Search over isotropic strain for a target minimum direct gap of BaTe (rock salt)

This section finds the isotropic strain giving BaTe (rock salt) a minimum direct gap of 1.81 eV, within 0.02 eV, using PBE calculations in the unnamed code. The data set contains runs at -3, -2.5, -1.5, -1, -0.5, 0, +0.5, +1, +1.5, +2.5 and +3 % and at no other settings.

Starting value: 2.13 eV at +2.5 %.

This is too high. A single run does not show which direction lowers the value, so a second run is made at 0 %. It gives 2.01 eV.

The last two runs, joined by a straight line, give an estimate of -4.17 %. At -3 %, the nearest setting available, the result is 1.81 eV.

That lies within the tolerance, so no further runs are made.